Which of these 13 crystals that contain strontium has a maximum zone-centre phonon frequency without LO shift of 156 cm⁻¹, within 20 cm⁻¹? Each candidate is calculated in turn, with optB88-vdW in CP2K 2026.2.

From earlier calculations, the volume per atom is known for every candidate. It is listed below.

| candidate | volume per atom (Å³) |
|---|---|
| Sr2MoO4 (I4/mmm) | 14.38 |
| SrPCl (I4mm) | 29.37 |
| SrSnO2 (P4mm) | 17.97 |
| SrAl2 (cubic Laves) | 23.81 |
| SrCa2As2 (P-3m1) | 30.50 |
| SrRuN2 (P4/nmm) | 14.69 |
| SrHg2As2 (R-3m) | 28.36 |
| SrRu2O6 (P-31m) | 13.89 |
| Sr2TiO4 (I4/mmm) | 13.87 |
| Sr2ZrO4 (I4/mmm) | 15.79 |
| Sr2HfO4 (I4/mmm) | 15.30 |
| SrSiN2 (P4/nmm) | 12.95 |
| Sr2PCl (R-3m) | 30.06 |

The choice rests on earlier results for crystals that contain strontium. In these, the maximum zone-centre phonon frequency without LO shift mostly falls as the volume per atom rises.

1. The search begins with SrSnO2, whose maximum zone-centre phonon frequency without LO shift is 353 cm⁻¹.
2. The result is above the target. So the next pick is SrAl2, with a larger volume per atom of 23.81 Å³. It gives 273 cm⁻¹.
3. Too high. Next comes a crystal with a larger volume per atom, SrHg2As2 (28.36 Å³). Result: 149 cm⁻¹.

The result is within the tolerance. The search ends with this crystal.